# Finding the biaxial strain in the (001) plane that gives Ta2O5 (C2/m) a target mean nearest-neighbour distance

To find the biaxial strain in the (001) plane that brings the mean nearest-neighbour distance of Ta2O5 (C2/m) to 1.9046 Å (within 0.0004 Å), I ran a series of LDA calculations with VASP 6.6.1. Only the following settings are available for the runs: -1.5, -1, -0.5 and 0 %.

I started at 0 %, which gives 1.9133 Å. The value so far is too high. Since stretching a crystal usually moves its atoms apart, the next setting to try is -1 %, and that gives 1.9074 Å. The linear estimate through the last two runs is about -1.47 %. Running the nearest setting, -1.5 %, gives 1.9043 Å. The result is within the tolerance around the target, which ends the search after three runs.

Below is a summary of every calculation mentioned above, listed in the order it was done.

```
strain (%)  mean nearest-neighbour distance (Å)
0                                        1.9133
-1                                       1.9074
-1.5                                     1.9043
```